This part searches for a value of the strain along [0001] under uniaxial stress that brings the volume per atom of NbMoN2 (P-3m1) to 10.465 Å³. Results within 0.005 Å³ count as a match. The method is PET-OMat-S, and the program is UPET. Results can be computed for -3, -2, -1 and 0 %, but not for any other setting.

A first run is made at 0 %. It gives 10.564 Å³. So far the result is too high. Since stretching a crystal usually gives it more volume, the next setting should be -2 %. The run with -2 % gives 10.495 Å³.

I drew a straight line through the last two results. It meets the target at about -2.9 %. The nearest setting is -3 %, which gives 10.467 Å³. This result is within the tolerance of the target. The search ends here.

The table below lists all runs described above, in the order they were made.

```
strain (%)	volume per atom (Å³)
0	10.564
-2	10.495
-3	10.467
```